The target is a Debye temperature of 191.7 K, within 10.0 K, among 9 crystals of space group P4mm. The Debye temperature is obtained for one candidate at a time from SevenNet-l3i5 calculations in SevenNet.

The following table gives the mean atomic mass of every candidate, which is known in advance.

| candidate | mean atomic mass (u) |
|---|---|
| Ti2SnPb3O9 | 65.3 |
| Al3NiPtRh | 72.9 |
| Ti3VCN3 | 31.1 |
| Sr2TiPbO6 | 52.6 |
| Al3NiPtIr | 87.8 |
| CuBiO2 | 76.1 |
| WSeO6 | 44.9 |
| Cu8Sb3As | 79.0 |
| CoNiCu2 | 61.2 |

For crystals of space group P4mm, earlier results indicate that the Debye temperature is mostly lower where the mean atomic mass is higher. The choice of the next candidate follows this.

1. The first crystal calculated is Ti3VCN3, with the result 806.6 K.
2. The result lies above the target. Moving to a higher mean atomic mass, the next candidate is Cu8Sb3As, at 79.0 u, and it gives 189.4 K.

This identifies the crystal sought, after two runs.